# Pressure needed for a target density of states near the Fermi level of RbNbF3 (cubic perovskite)

Aim: find the pressure at which the density of states near the Fermi level of RbNbF3 (cubic perovskite) reaches 1.00 states/eV per atom, within 0.01 states/eV per atom. Calculations with PBE in GPAW 26.7.0 answer this. Runs are possible only at 0, 4, 8, 12 and 16 GPa.

Start at 0 GPa. The run gives 1.23 states/eV per atom. Run 1 was at an end of the available range. The value was too high. The search continues on the one remaining side. Setting 8 GPa gives 1.06 states/eV per atom.

The last two runs define a straight line. It meets the target near 10.8 GPa. The closest setting is 12 GPa, which gives 1.00 states/eV per atom. The result is close enough to the target. No further run is needed.